### The mean nearest-neighbour distance of MgSiO3 (Cmcm) as a function of shear strain between [010] and [100]

For MgSiO3 (Cmcm), we seek the shear strain between [010] and [100] at which the mean nearest-neighbour distance comes to 1.846 Å within 0.001 Å, using PBEsol calculations in the unnamed code. Calculations are available only at 0, +1.12, +2.25 and +3.38 %, so the answer must be chosen from these settings.

At +2.25 %, the starting point, the result is 1.843 Å. The value is below the target. As a single point gives no direction, the next run is at 0 %, which yields 1.849 Å.

A straight line through the last two runs reaches the target near +1.1 %. The nearest available setting, +1.12 %, gives 1.846 Å. With this result inside the tolerance, the search stops.